Calculations with PBEsol, run in VASP, are used to find the pressure that brings the density of AuSbSeS (Amm2) to 8.514 g/cm³, allowing 0.010 g/cm³ either way. The choice is limited, as the calculations can be carried out only at 0, 0.5, 1 and 2 GPa.

Starting at 0 GPa, we obtain 8.402 g/cm³. Because pressure raises the density, a value that is too low points towards 1 GPa. Running that setting yields 8.520 g/cm³.

The result is within the tolerance, so the search finishes after two runs. An interpolation between the runs places the exact value of 8.514 g/cm³ at about 0.949 GPa.